### Screening of bismuth-doped crystals for a chosen maximum gap near the Fermi level

We seek, among 16 bismuth-doped crystals, a crystal whose maximum gap near the Fermi level equals 1.738 eV to within 0.090 eV. Each candidate is computed in turn with r2SCAN in the unnamed code.

The table below lists the distance to the site's neighbours of each candidate, known from earlier calculations.

```
candidate,crystal structure,defect,mean distance to neighbours (Å)
BaAu2SnS4,C222_1,"Bi-doped, cell of 32 atoms",2.666
MgGeN2,Pna2_1,"Bi-doped, cell of 32 atoms",2.200
SrSnB2O6,R-3,"Bi-doped, cell of 40 atoms",2.222
Ba2SnO4,I4/mmm,"Bi-doped, cell of 35 atoms",2.203
Cu2HgSnSe4,I-42m,"Bi-doped, cell of 40 atoms",2.792
CaSnO3,R-3,"Bi-doped, cell of 40 atoms",2.240
CdGeP2,I-42d,"Bi-doped, cell of 40 atoms",2.669
SbS2,–,"Bi-doped, sheet, cell of 30 atoms",2.930
VAg3Te4,P-43m,"Bi-doped, cell of 32 atoms",2.764
HfSn3S8,R-3m,"Bi-doped, cell of 48 atoms",2.593
SnPb5Te4S2,Pm,"Bi-doped, cell of 24 atoms",3.107
ZrHf2TiO8,I-4,"Bi-doped, cell of 24 atoms",2.319
CdCu2SiTe4,I-42m,"Bi-doped, cell of 32 atoms",2.695
TaNO,C2/m,"Bi-doped, cell of 48 atoms",2.193
Al2AsP,Pm,"Bi-doped, cell of 48 atoms",2.631
Sb4Te4SeS,P1,"Bi-doped, cell of 30 atoms",3.034
```

The choice of candidates relies on a trend from earlier results for bismuth-doped crystals: a larger distance to the site's neighbours mostly goes with a smaller maximum gap near the Fermi level. The calculation for Bi-doped Cu2HgSnSe4 comes first and returns 0.230 eV. Since the value is too low, Bi-doped CaSnO3 is tried next, having a smaller distance to the site's neighbours of 2.240 Å. It yields 1.677 eV. Since this agrees with the target of 1.738 eV, the search ends with this crystal.